## The electronic permittivity of ZnSnO3 (R3c) as a function of the strain along [1-100] under uniaxial stress

We look for the strain along [1-100] under uniaxial stress that brings the electronic permittivity of ZnSnO3 (R3c) to 4.098, with a tolerance of 0.005. The calculations use AK13 as implemented in VASP 6.6.1. All calculations start from structures that had already been relaxed with r2SCAN. We can run calculations at 0, +1.5, +3 and +4.5 %, and at no other settings.

Our first run is at 0 % and gives 4.038.

With the first run already at an end of the range and its value too low, there was just one direction left to go. Moving that way to +3 % gave 4.095.

This meets the tolerance, and the search ends here, having taken two runs in total.